Tuning the band gap of ZrSiC2 (P3m1) by biaxial strain in the (0001) plane

The aim is to find the biaxial strain in the (0001) plane that brings the band gap of ZrSiC2 (P3m1) to 0.59 eV, within 0.04 eV. Each run is an r2SCAN calculation in GPAW. For reference, the available settings are -4.5, -3, -1.5 and 0 %, and no others.

We begin at 0 %, which gives 1.17 eV. A value above the target at the outermost setting leaves settings on one side only. The next, −3 %, yields 0.58 eV. The result meets the target within the tolerance, which ends the search after two runs. The exact target of 0.59 eV would lie at about −2.95 %, by interpolation between the runs.